At which pressure does the density of Nb3Ru2N5 (R-3m) reach 9.04 g/cm³, within 0.02 g/cm³? Calculations with PBE in the unnamed plane-wave code answer this. The search is limited to the settings 0, 3, 6, 9 and 12 GPa, since runs are possible there and nowhere else.

Starting at 0 GPa, the calculation gives 8.76 g/cm³. So far the result is too low. It is known that pressure raises the density. This points to 3 GPa as the next setting, which gives 8.86 g/cm³. A straight line through the last two runs reaches the target at about 8.4 GPa. The nearest available setting is 9 GPa, which gives 9.05 g/cm³. This is within the tolerance. The search is complete.

The runs above are gathered in one table, in the order of calculation.

```
pressure (GPa)	density (g/cm³)
0	8.76
3	8.86
9	9.05
```